## Finding the shear strain between [100] and [001] for a target minimum direct gap in BeTeO4 (I-4)

For BeTeO4 (I-4), the minimum direct gap depends on the shear strain between [100] and [001]. This search finds the shear strain between [100] and [001] that gives a minimum direct gap of 3.689 eV, within 0.004 eV. The calculations are done with r2SCAN in the unnamed plane-wave code. Only the settings 0, +1.8, +3.6 and +5.4 % are available for runs.

The search starts at +3.6 %. The result is 3.725 eV. The result lies above the target. The direction of change is not yet known. The next run, at +1.8 %, gives 3.755 eV. The linear estimate through the two latest points is +5.8 %. Rounded to an available setting, this is +5.4 %. The calculation there gives 3.686 eV. The result is close enough to the target. The search finishes after three runs.